The question is which pressure gives TiMoN2 (P-6m2) a lattice parameter a of 2.837 Å, within a tolerance of 0.001 Å. Each step is a calculation with PBEsol, carried out in SIESTA 5.4.2. Runs are available at 0, 3, 6 and 9 GPa and at no other settings.

A first calculation at 0 GPa yields 2.846 Å. So far the result is too high. Physics offers a guide here: pressure usually shortens the lattice parameters. Following that hint, the next run uses 3 GPa and yields 2.837 Å. With 2.837 Å at 3 GPa, the target is met, and the search ends after two runs.